Which of 12 point defects in crystals that contain arsenic has a change in volume per atom of -0.882 %, within 0.100 %? The candidates were calculated one at a time with r2SCAN in the unnamed code to answer this. Previous calculations supply the distance to the site's neighbours for all candidates, listed in the table that follows.

| candidate | crystal structure | defect | mean distance to neighbours (Å) |
|---|---|---|---|
| Al2GaInSbAs3 | P1 | 16.7% Ge | 2.4707 |
| Ga4In2As3P3 | P1 | Si-doped, cell of 36 atoms | 2.3689 |
| Ga2In6As7P | Pm | Mg-doped, cell of 32 atoms | 2.5863 |
| InAs | wurtzite | Mg-doped, cell of 48 atoms | 2.6011 |
| GaAs | zinc blende | 12.5% Sb | 2.7060 |
| In4SbAs2P | P3m1 | Se-doped, cell of 32 atoms | 2.7979 |
| AlAs | zinc blende | Re-doped, cell of 54 atoms | 2.4165 |
| Al5GaAs3N3 | P3m1 | Te-doped, cell of 48 atoms | 2.5902 |
| CaMgZn4As4 | P2/m | Na-doped, cell of 40 atoms | 2.9755 |
| In6As5P | P3m1 | Se-doped, cell of 48 atoms | 2.7560 |
| Rb3As | P6_3/mmc | Si-doped, cell of 24 atoms | 3.8258 |
| Ga2SbAs | Pmm2 | 8.33% Sn | 2.6079 |

For point defects in crystals that contain arsenic, previous results indicate that the change in volume per atom is mostly larger when the distance to the site's neighbours is larger, and the search made use of this.

The search begins with Mg-doped InAs, which gives a change in volume per atom of -0.331 %. To bring the value down, the search moves to a smaller distance to the site's neighbours and takes Al2GaInSbAs3 with 16.7% Ge (2.4707 Å), which gives -0.916 %. This is the crystal the search was looking for, so no further candidates were examined.